# The minimum direct gap of crystals of space group P3m1 that contain nitrogen and the choice of a candidate

Which of 8 crystals of space group P3m1 that contain nitrogen has a minimum direct gap of 0.43 eV, within 0.08 eV? The minimum direct gap is calculated with vdW-DF-cx in SIESTA, one candidate at a time.

Known values of the mean atomic mass for the candidates are as follows.

| candidate | mean atomic mass (u) |
|---|---|
| ScGa2N3 | 38 |
| ZnSiN2 | 30 |
| Ga2InN3 | 49 |
| GaInN2 | 53 |
| Zn2BrN | 56 |
| AlGa2N3 | 35 |
| GaAl3N4 | 26 |
| Zn2IN | 68 |

Within crystals of space group P3m1 that contain nitrogen, earlier data show that crystals with a higher mean atomic mass mostly have a smaller minimum direct gap. This is used to direct the search.

For the first candidate, GaAl3N4, the minimum direct gap is found to be 3.29 eV. The value lies above the target. The next candidate has a higher mean atomic mass: GaInN2, at 53 u, which gives 0.15 eV. Drawing a straight line through the two latest results gives a mean atomic mass of about 51 u. Ga2InN3, with 49 u, is closest among those left and yields 0.40 eV. The crystal therefore meets the requirement, and the search stops after three runs.